This search covers 17 crystals of space group P3m1. The aim is a minimum direct gap of 2.36 eV, within 0.10 eV, calculated with GLLB-SC in GPAW, one crystal after another. Before these calculations, another method, LDA, relaxes the crystal structures.

The table below gives the mean atomic mass, known in advance, for each candidate.

```
candidate,mean atomic mass (u)
Zn2CdS3,56.56
ZrSi7C8,23.99
Al2AsP,39.96
MgCdTe2,97.98
MgZnO2,30.42
Cd2TeSe,107.85
ZnCdSeS,72.21
Ga2AsP,61.34
Al3AsP2,36.30
MgPbTeSe,109.52
Zn2CdTe3,104.33
Zn2TeSe,84.33
Cd5HgTe6,127.35
HfSi7C8,29.45
Zn8SeS7,51.65
Zn2CdSe3,80.01
MgCdS2,50.21
```

Within crystals of space group P3m1, earlier results show that a higher mean atomic mass mostly means a smaller minimum direct gap. The search relies on this rule for these crystals only. We begin the search at MgPbTeSe, which yields 2.21 eV. That is too low, so we move to a crystal with a lower mean atomic mass: Zn2CdTe3, at 104.33 u. It gives 1.73 eV. Zn2CdTe3 breaks the expected trend and moves the value away from the target. We note that the mean atomic mass is not everything and continue. Since the value is too low, we try Zn2TeSe, which has a lower mean atomic mass (84.33 u). Result: 1.22 eV. The value for Zn2TeSe drifts away from the target. The mean atomic mass guides the search only in part, and we proceed. Since the value is too low, we try MgCdS2, which has a lower mean atomic mass (50.21 u). Result: 3.79 eV. A straight line through the last two results puts the target at a mean atomic mass of about 69.20 u. Of the candidates left, ZnCdSeS comes nearest (72.21 u) and gives 2.42 eV. The calculation for ZnCdSeS returns 2.42 eV, which meets the target after five runs.